## Finding a chosen shear modulus in one of the crystals that contain manganese

The task is to find a crystal with a shear modulus of 56 GPa, within 2 GPa, among 9 crystals that contain manganese. Calculations run one by one with PET-OMat-S in UPET 0.3.1. Earlier calculations give the volume per atom for every candidate. These values are listed here.

```
candidate  structure  volume per atom (Å³)
MnZnAlCu        P4mm                 13.19
MnCoP2        Pmn2_1                 11.54
MnAlIn          Fmmm                 18.42
Mn2ZnAg       P4/mmm                 15.12
Mn2PdPt         Pmmm                 15.10
Mn3Ni8Pt      P4/mmm                 11.71
MnCoNi6       P4/mmm                 11.07
MnCoNi2        F-43m                 11.41
MnFeNi5Pd     P4/mmm                 11.82
```

Earlier results for crystals that contain manganese show a trend. Those with a larger volume per atom mostly have a lower shear modulus. This guides the choice of the next candidate. The first candidate is Mn2ZnAg. Its shear modulus comes out as 41 GPa. The value is too low, so the search moves to a smaller volume per atom. Mn2PdPt has 15.10 Å³, and its result is 50 GPa. The result is below the target. MnZnAlCu has a smaller volume per atom (13.19 Å³) and is tried next. It gives 57 GPa. The target was 56 GPa. This crystal meets it. No further candidates are needed.